The task is to find the thickness of a film with (100) faces at which the mean nearest-neighbour distance of TiMo (Cmmm) reaches 2.610 Å, within 0.002 Å. We answer this with PET-MAD-S 1.6 calculations in UPET. Calculations are limited to this set: 6.3, 7.9, 9.5 and 11.1 Å.

The first run, at 6.3 Å, gives 2.583 Å.

The first run, at the outermost setting, gave a value that is too low. With that, the search can only move in one direction. Next comes 7.9 Å, with a result of 2.598 Å.

We moved in the right direction but are not there yet. The next run, further on at 9.5 Å, gives 2.611 Å.

This is within the tolerance of the target, so the search stops here.